Let us find the biaxial strain in the (0001) plane at which Al2GaInO6 (R3) reaches a minimum direct gap of 3.008 eV, to within 0.020 eV. We try settings one at a time, calculating each with the unnamed plane-wave code at the BLYP+D3(BJ) level. All crystal structures were first relaxed with PBE, and the calculations were then done on those structures. For this exercise, a calculation can be done at 0, +1, +2 and +3 %, but not in between or beyond these values.

The first run, at +2 %, gives 2.776 eV. The result falls short, and we do not yet know which way to move. Trying +1 % gives 2.901 eV.

A linear estimate from the last two runs puts the target at roughly +0.1 %. The nearest setting we can use is 0 %, which gives 3.013 eV. That is within the tolerance of the target, so no further runs are needed.

All of the runs so far are collected in the following table, listed in the order they were made.

| strain (%) | minimum direct gap (eV) |
|---|---|
| 2 | 2.776 |
| 1 | 2.901 |
| 0 | 3.013 |